The question addressed here is at which pressure the volume per atom of In2NiSn (P3m1) reaches 21.7 Å³, within 0.1 Å³, and it is answered by MACE-MPA-0 calculations in MACE. Calculations are available only at 0, 2, 4 and 8 GPa, so the answer can be given only in terms of these settings.

The first setting tried is 0 GPa, which gives 22.6 Å³. The present value is too high. Given that pressure lowers the volume per atom, the appropriate step is towards 4 GPa, and the run at that setting returned 21.1 Å³. From a straight line through the last two results, the target should be reached at about 2.4 GPa, and the run at the nearest available setting, 2 GPa, yields 21.7 Å³. Since this agrees with the target of 21.7 Å³ within the tolerance, no further runs are needed.